### On the isotropic strain needed for a given shortest interatomic distance in ZrC (rock salt)

At which isotropic strain does the shortest interatomic distance of ZrC (rock salt) reach 2.424 Å, within 0.005 Å? Calculations with PBE in the unnamed plane-wave code answer this. Runs could be performed at -3, -2.5, -2, -1.5, -1, -0.5, 0, +0.5, +1, +1.5, +2, +2.5 and +3 % and at no other settings.

To begin with, a run at -2 % gives 2.307 Å. Here the value was too low, and stretching the lattice lengthens the bonds. The next setting chosen on that basis was 0 %, giving 2.354 Å. A straight line through the last two runs reaches the target at about +2.98 %. The nearest available setting is +3 %, which gives 2.425 Å. That result is within the tolerance, and no further runs were needed.

Below, each of the runs described in this section is listed in the order in which it was made.

| strain (%) | shortest distance (Å) |
|---|---|
| -2 | 2.307 |
| 0 | 2.354 |
| 3 | 2.425 |